The search covers 12 crystals that contain strontium. The goal is a mean nearest-neighbour distance of 2.24 Å, within 0.03 Å. One by one, candidates get an r2SCAN calculation in VASP. The table below gives the mean atomic mass of each candidate, which is known in advance.

| candidate | structure | mean atomic mass (u) |
|---|---|---|
| SrLi3GaTe4 | P-43m | 76.51 |
| Sr2SnO4 | I4/mmm | 51.14 |
| SrCaN | P2/c | 47.24 |
| Sr2NiTeO6 | I4/m | 45.75 |
| SrBiO3 | P2_1/c | 68.92 |
| SrZn2N2 | P-3m1 | 49.28 |
| SrLaNb2O6 | I-42m | 50.83 |
| BaSrPt2O6 | P-6m2 | 71.11 |
| SrHF | P4/nmm | 35.88 |
| Ba2SrTi3O9 | P4/mmm | 43.32 |
| Sr3Hf3In2C2 | P-4m2 | 105.20 |
| SrPb3 | R-3m | 177.30 |

Among crystals that contain strontium, a higher mean atomic mass mostly goes with a larger mean nearest-neighbour distance, according to earlier results. The search uses this to pick the next candidate.

1. The search begins with Sr2NiTeO6. The calculation gives 2.07 Å.
2. To bring the value up, we need a higher mean atomic mass. SrBiO3 has 68.92 u and gives 2.23 Å.

This is the crystal the search was looking for.